## A search of films with (110) faces for a given electron affinity

Task: find which of 12 films with (110) faces has an electron affinity of 0.5 eV, within 0.1 eV. Electron affinity is calculated one candidate at a time with r2SCAN in GPAW. Crystal structures were relaxed beforehand with PBEsol.

The band gap of each candidate is known from earlier calculations and is listed below.

| candidate | crystal structure | film | band gap (eV) |
|---|---|---|---|
| Ca2ZnN2(110) | I4/mmm | 10.0 Å | 1.25 |
| YInP2(110) | – | 8 Å, Y at the surface | 0.81 |
| Ga5Sb2P3(110) | – | 10 Å, Sb at the surface | 0.15 |
| AlP(110) | zinc blende | 7.7 Å | 1.71 |
| RbBr(110) | rock salt | 9.7 Å | 4.56 |
| CsCl(110) | CsCl type | 11.5 Å | 5.26 |
| LuNbO4(110) | I4_1/amd | 5.0 Å | 4.26 |
| PbTe(110) | rock salt | 9.1 Å | 1.07 |
| NaI(110) | rock salt | 11.3 Å | 3.93 |
| GaP(110) | zinc blende | 9.6 Å | 1.22 |
| TiC(110) | zinc blende | 6.7 Å | 0.52 |
| HfC(110) | zinc blende | 8.8 Å | 0.17 |

In earlier results for films with (110) faces, the band gap and the electron affinity mostly move in opposite directions. A candidate with a larger band gap is therefore expected to have a smaller electron affinity.

First run: GaP(110), giving 4.4 eV. CsCl(110) follows, chosen for its larger band gap of 5.26 eV. Result: 0.5 eV. This is close enough to 0.5 eV. The crystal sought has been found after two runs.